A target volume per atom among crystals with the zinc-blende structure

Which of 11 crystals with the zinc-blende structure has a volume per atom of 6.16 Å³, within 0.90 Å³? The volume per atom is calculated for one candidate at a time, with PBEsol in GPAW.

Each candidate's mean atomic mass is known beforehand, as listed below.

```
candidate  mean atomic mass (u)
BSb                          66
GaSb                         96
BN                           12
NbSi                         60
CdTe                        120
AlIn                         71
MoC                          54
MgTe                         76
InSb                        118
MnSi                         42
AlSb                         74
```

Earlier results for crystals with the zinc-blende structure suggest a rule. A higher mean atomic mass mostly comes with a larger volume per atom. Candidates were chosen with this in mind. The first candidate is MoC. Its volume per atom is 12.50 Å³. This lies above the target. A lower mean atomic mass is needed. MnSi has 42 u and gives 18.81 Å³. The result for MnSi moved away from the target. This goes against the rule of thumb. The mean atomic mass is not all that counts. The search continues. To bring the value down, a candidate with a lower mean atomic mass is taken: BN, at 12 u. The result is 5.85 Å³. This is the crystal that was looked for. No further crystals were checked.